The goal is to find the biaxial strain in the (010) plane at which the volume per atom of Ti3NbO8 (Pmm2) comes to 18.171 Å³, give or take 0.040 Å³. The tool for this is PBE, run in VASP 6.6.1. The calculations could be run only at -2.4, -1.2, 0, +1.2 and +2.4 %.

A first run at 0 % returns 17.767 Å³. A known effect guides the next step: stretching a crystal usually gives it more volume. The value so far is too low. So the search moves to +2.4 %. That run gives 18.159 Å³. The value falls within the tolerance. With two runs, the search is complete.